Search over pressure for the lattice parameter c of NaLiNb2O6 (R3)

For NaLiNb2O6 (R3), the pressure is sought at which the lattice parameter c equals 13.71 Å to within 0.01 Å. The runs are done with vdW-DF-C09 in SIESTA 5.4.2. The available settings are limited to 0, 2, 4 and 8 GPa.

Starting at 0 GPa gives a value of 13.78 Å.

It is known that pressure usually shortens the lattice parameters. The value so far being too high, 2 GPa was chosen next and gave 13.71 Å.

The target is reached at 2 GPa, with 13.71 Å. In total, two runs were needed.